Among films that contain zirconium, a crystal with a given ionisation energy

Which of 14 films that contain zirconium has an ionisation energy of 5.424 eV, within 0.100 eV? The ionisation energy is calculated with HSE06@PBE in GPAW for one candidate at a time. Structural relaxation preceded these calculations and was done with r2SCAN.

The band gap of each candidate is known from earlier calculations and is listed below.

```
candidate,crystal structure,film,band gap (eV)
ZrSeO(100),P4/nmm,7.3 Å,2.200
ZrHf3O8(100),Cmmm,10.3 Å,4.593
ZrO2(001),P2_1/c,7.8 Å,5.768
SrZrO3(001),Pnma,8.6 Å,5.236
BaZrS3(100),Pnma,3.5 Å,1.947
ZrSiGe2O8(100),Cmmm,9.3 Å,2.733
ZrHfO4(010),Pmmn,3.6 Å,5.545
ZrBN2Cl(100),I-4m2,5.9 Å,3.375
ZrHfS4(100),I-4m2,7.6 Å,1.877
Cs2ZrI6(111),Fm-3m,6.7 Å,3.273
ZrSiO4(110),I4_1/amd,4.7 Å,5.907
ZrSe2(100),Pca2_1,13.3 Å,1.736
ZrSeS(110),Imma,5.3 Å,2.179
ZrSO(100),P4/nmm,3.6 Å,3.298
```

The choice is guided by earlier results for films that contain zirconium: in these, a larger band gap mostly comes with a higher ionisation energy.

Calculated first, ZrSiGe2O8(100) gives 8.126 eV. Too high a result calls for a smaller band gap, and ZrSe2(100), with 1.736 eV, gives 4.560 eV. By a linear estimate from the last two results, the target corresponds to a band gap of about 1.978 eV. The closest remaining candidate, BaZrS3(100) at 1.947 eV, gives 5.411 eV. Since this is within the tolerance of the target value, this crystal is the one that was looked for, found after three runs.